Matching a desired mean nearest-neighbour distance across crystals that contain palladium

Calculations with VASP at the PBEsol level are applied to 9 crystals that contain palladium, one at a time, to find a crystal whose mean nearest-neighbour distance is 2.000 Å within 0.020 Å. Each candidate's mean atomic mass, known from the outset, is collected in the table that follows.

```
candidate,mean atomic mass (u)
BaCdCuPd (F-43m),104.93
GaCo6PdN2 (P4/mmm),55.78
Co2Ni3Pd2Pt (Pmm2),87.73
CoPdPtW (Pmmm),136.07
Co2PdRuSi8 (Pmmm),45.84
AlFePdRh (Pmmm),73.04
Au2PdPbO4 (I-4m2),96.44
LaCoPdSi2 (I-4m2),72.09
CdPdO2 (P4/mmm),62.71
```

Earlier results for crystals that contain palladium point to a common trend: where the mean atomic mass is higher, the mean nearest-neighbour distance is mostly larger as well. This relation guided the choice of candidates.

1. The first candidate is CdPdO2, whose mean nearest-neighbour distance comes out as 2.137 Å.
2. As the result exceeds the target, the search turns to a crystal with a lower mean atomic mass, namely GaCo6PdN2 (55.78 u), and obtains 2.001 Å.

As this result meets the target within the tolerance, this crystal is the one being looked for, and the search was complete after two runs.